Our question concerns WMoS4 (single layer): for which biaxial strain in its plane is its minimum optical phonon frequency equal to 138.14 cm⁻¹, within a tolerance of 0.80 cm⁻¹? We answer it by calculation, using VASP with PBEsol. The available settings are limited to 0, +1.5, +3 and +6 %, and the answer must be sought among these.

The first run, at 0 %, gives 145.11 cm⁻¹. Since the first run sat at the edge of the available settings and its value was too high, the remaining settings all lie on one side. Of these, +3 % is tried next and gives 136.19 cm⁻¹.

The target lies between the results at 0 % and +3 %, so we next try +1.5 %, which lies between them. It gives 140.26 cm⁻¹. The search ends without a setting that meets the tolerance. The target of 138.14 cm⁻¹ lies between the results for +1.5 % and +3 %, which are neighbouring settings, but neither result is close enough. The closer of the two is +3 %, with 136.19 cm⁻¹. A straight line between the two results reaches the target at about +2.3 %.

The table below lists all the runs described above, in the order in which they were carried out.

\begin{tabular}{lr}
\hline
strain (\%) & min. optical phonon at Γ (cm⁻¹) \\
\hline
0 & 145.11 \\
3 & 136.19 \\
1.5 & 140.26 \\
\hline
\end{tabular}